We look for the strain along [001] under uniaxial stress that brings the volume per atom of Si (diamond) to 19.859 Å³. A deviation of 0.020 Å³ is allowed. The method is PBEsol, in Quantum ESPRESSO 7.5. The choice of setting is limited to -2, -1, 0, +1 and +2 %.

The calculation at +2 % comes first. It gives 20.204 Å³.

The value so far is too high. We know that stretching a crystal usually gives it more volume. So the next setting is 0 %. It gives 20.026 Å³.

A linear estimate from the last two runs gives about −1.9 %. The closest setting we can use is −2 %. The result is 19.857 Å³.

That is close enough. The search took three runs.